For Ga3InSe2S2 (P3m1), the aim is to find the pressure at which the density comes to 5.042 g/cm³, within 0.020 g/cm³, using PBE+D3(BJ) calculations in GPAW. Within this work, runs are possible at 0, 1, 2, 3 and 4 GPa and at no other settings.

Starting at 4 GPa, the calculation gives 5.123 g/cm³. It is known that pressure raises the density. With the present value too high, the next run therefore uses 3 GPa, which yields 5.030 g/cm³. With this value inside the tolerance, the search is complete after two runs.